I want the basal-plane product of resistivity and mean free path of MgB2 (P6/mmm) to come to 8.01 ×10⁻¹⁶ Ω m², within 0.02 ×10⁻¹⁶ Ω m², and I search for the pressure that achieves this with PBEsol calculations in the unnamed code. You can choose among 0, 5, 10 and 20 GPa, since these are the settings at which runs can be done.

The first calculation is at 0 GPa. It gives 8.31 ×10⁻¹⁶ Ω m².

My first run already used a setting at one end of the range, and its value came out too high. That leaves only settings on one side, so I try 10 GPa next. It gives 8.02 ×10⁻¹⁶ Ω m².

That is close enough to 8.01 ×10⁻¹⁶ Ω m², and the search ends.